Calculations with PBEsol in the unnamed plane-wave code serve to find the biaxial strain in the (001) plane at which the volume per atom of Ta2NbWO8 (Imm2) equals 11.445 Å³ within 0.008 Å³. Runs could be performed at -1.6, -0.8, 0, +0.8 and +1.6 % and at no other settings.

Starting at 0 %, the result is 11.514 Å³. It is known that stretching a crystal usually gives it more volume. As the current value is too high, the next run uses -1.6 % and gives 11.429 Å³. Since the target falls between the results at -1.6 % and 0 %, the next run is at -0.8 %, which gives 11.449 Å³. The result meets the target of 11.445 Å³ within the tolerance, so the search stops here. By interpolation between the runs, the setting for exactly 11.445 Å³ is about -0.960 %.